Which of 14 crystals of space group I4mm has a density of 10.73 g/cm³, within 0.30 g/cm³, was determined by calculating the density of the candidates one by one with PBE in CP2K. The following table gives the known mean atomic mass for each candidate.

| candidate | mean atomic mass (u) |
|---|---|
| HfTiCu2Ge2 | 83.12 |
| Sr3ZrTiO7 | 42.83 |
| Rb2TaNbO6 | 54.08 |
| NbMoO5 | 38.41 |
| ZrPtPb3O7 | 84.99 |
| NbAlPb2O6 | 63.03 |
| ZrMoO5 | 38.17 |
| NiCuRu | 74.44 |
| NiPdRuSi6 | 48.30 |
| MoSiGe | 65.55 |
| WSiGe | 94.85 |
| CeGaNi2P | 71.64 |
| BaSrRuO4 | 55.72 |
| YCu2SiGe | 63.34 |

The choice of the next candidate was based on earlier results for crystals of space group I4mm, according to which a higher mean atomic mass is mostly accompanied by a higher density. The first candidate was NiCuRu, for which a density of 9.93 g/cm³ was obtained. The result lay below the target. Accordingly, a candidate with a higher mean atomic mass was selected, namely HfTiCu2Ge2 (83.12 u), which gave 8.78 g/cm³. The value for HfTiCu2Ge2 runs against the assumed trend and lies further from the target, which shows that more than the mean atomic mass is involved. Further candidates were considered. As the value was too low, WSiGe was taken next because of its higher mean atomic mass of 94.85 u. A value of 10.81 g/cm³ was obtained. This crystal is therefore the one that was sought, and the search was ended.